Finding the biaxial strain in the (010) plane at which Zr2Hf2CuAu (C2/m) reaches a target density

The question here is at which biaxial strain in the (010) plane the density of Zr2Hf2CuAu (C2/m) reaches 11.475 g/cm³, within 0.020 g/cm³. Calculations with PBEsol in VASP are used to answer it. Only the settings -4.5, -3, -1.5 and 0 % were available for the runs.

With -1.5 % as the first setting, the result is 11.636 g/cm³.

It is known that stretching a crystal usually lowers its density. With the present value too high, the next run therefore uses 0 %, which yields 11.466 g/cm³. Here the tolerance is met, and the search stops after two runs in total.